Calculations with PET-OMat-S in UPET were used to find at which pressure the lattice parameter c of HfSi (NiAs type) came to 6.662 Å, within 0.002 Å. The runs were restricted to the following settings: 0, 1.5, 3, 4.5 and 6 GPa.

Starting at 0 GPa, the calculation returned 6.691 Å. It was known that pressure usually shortens the lattice parameters. As the value was too high, 3 GPa was chosen next, and it gave 6.663 Å. The result lay within the tolerance around the target of 6.662 Å, so no further run was made.